The effective electron mass is to be 0.424 mₑ, within 0.070 mₑ, for one of 11 crystals of three elements. Candidates are calculated singly with mBEEF, using VASP. Before these calculations, the structures were relaxed with HSE06.

From earlier calculations, the band gaps of the candidates are as follows.

```
candidate        band gap (eV)
NbBiO4 (I4_1/a)           3.22
CuInS2 (R-3m)             1.57
GaAgO2 (R-3m)             1.00
Mg2PN3 (Cmc2_1)           4.57
LuNbO4 (I4_1/a)           4.26
AgSbS (Pnma)              0.47
Si3Sn3N8 (C2)             1.74
ScNbO4 (I4_1/a)           3.90
AlCuS2 (R-3m)             2.11
InAgO2 (R-3m)             0.70
YCuS2 (R-3m)              2.45
```

For crystals of three elements, earlier results show the effective electron mass is mostly larger where the band gap is larger. That points the way.

Candidate 1 is YCuS2, with an effective electron mass of 0.752 mₑ. The result is too high, so a crystal with a smaller band gap comes next: Si3Sn3N8, with a band gap of 1.74 eV. It gives 0.264 mₑ. From the last two results, a straight line places the target at about 1.97 eV in band gap. We take AlCuS2 (2.11 eV) and obtain 0.415 mₑ. We have found the crystal matching 0.424 mₑ, after three runs.